# Finding the strain along [010] under uniaxial stress at which IrMo (Pmma) attains a chosen density

Using PBEsol in VASP 6.6.1, I searched for the strain along [010] under uniaxial stress at which the calculated density of IrMo (Pmma) equals 16.543 g/cm³ to within 0.020 g/cm³. Calculations can be carried out only at the following settings: -2, -1, 0, +1 and +2 %.

The first run, at 0 %, gave 16.455 g/cm³. Given that stretching a crystal usually lowers its density, and that the value so far was too low, the appropriate next setting was -1 %. At this setting I found 16.552 g/cm³. With this value inside the tolerance, I stopped the search after two runs in total. Interpolating between the runs, exactly 16.543 g/cm³ would be reached at about -0.91 %.